For CoCuPt (P3m1), we searched for the biaxial strain in the (0001) plane yielding an in-plane stress of -5.2 GPa within 0.5 GPa, with each run calculated at the EAM level in LAMMPS 22 Jul 2025. Runs can be carried out only at -1.6, -0.8, +0.8 and +1.6 %, with no intermediate settings.

At +0.8 %, the initial run returns 2.4 GPa. With the current value too high, the choice of the next setting follows from the fact that more stretching needs more tensile stress. Accordingly, -0.8 % is calculated next and yields -2.6 GPa. From a straight line through the last two points, the target should lie at roughly -1.63 %. The run at -1.6 %, the nearest setting available, yields -5.4 GPa. This value is within the tolerance, so the search ends after three runs.